### Tuning the density of states near the Fermi level of Ti5AlSb2 (I4/mcm) by thickness of a film with (101) faces

I searched for the thickness of a film with (101) faces that gave Ti5AlSb2 (I4/mcm) a density of states near the Fermi level of 1.35 states/eV per atom within 0.02 states/eV per atom, calculating each setting with BEEF-vdW in VASP. The structures were not relaxed in these runs, as that had already been done with r2SCAN. Runs were possible at 4.6, 6.9, 9.2 and 11.5 Å and at no other settings.

My first run was at 4.6 Å. It gave 1.50 states/eV per atom.

The result from the first run, made at an end setting, was too high. Because no setting existed past that end, the search could only continue in one direction, and 9.2 Å gave 1.26 states/eV per atom.

Between 4.6 Å and 9.2 Å the result crossed the target, so I picked 6.9 Å in that range. The result was 1.35 states/eV per atom.

That was within the tolerance of the target, so the search stopped there.

Here are all the runs described above, in the order I ran them:

```
thickness (Å),DOS within 0.2 eV of the Fermi level (states/eV per atom)
4.6,1.50
9.2,1.26
6.9,1.35
```